## Which of the crystals that contain indium has the required band gap

Among 13 crystals that contain indium, we seek one whose band gap is 2.2 eV, to within 0.2 eV. Each candidate is calculated in turn with LDA (VWN), using FLEUR. Before these calculations, the structures were relaxed with a different method, r2SCAN.

The mean atomic mass of each candidate is already known and is listed below.

```
candidate  structure  mean atomic mass (u)
Al3InO6          R-3                    29
Sc4InN5         R-3m                    36
Al2GaInP4       Amm2                    45
Rb2NaInF6      Fm-3m                    42
In3Ni2Pd        Cmmm                    95
In2SbAs         P3m1                   107
In2TeS          R-3m                    97
InNi2       P6_3/mmc                    77
In4BiSbP2       Pmm2                   106
Y2ScInN4          Cm                    49
GaInCdSe4        I-4                    88
Nb6AlIn         Pm-3                    87
In3Ni2         P-3m1                    92
```

Earlier results for crystals that contain indium show that those with a higher mean atomic mass mostly have a smaller band gap. This guides the choice of the next candidate.

We begin with InNi2, for which the calculation gives 0.0 eV. Since the value is too low, the next candidate should have a lower mean atomic mass. We choose Sc4InN5 (36 u), which gives 0.4 eV. This is too low, so a crystal with a lower mean atomic mass is taken next: Al3InO6, with a mean atomic mass of 29 u. It gives 3.8 eV. The closest result of the search was 3.8 eV, obtained for Al3InO6. It does not complete the exercise, however. The rule applied throughout, combined with the results so far, confines the wanted mean atomic mass to the interval from 29 u to 36 u, and no untried candidate has a value there. After three runs, the search is ended without a crystal being found.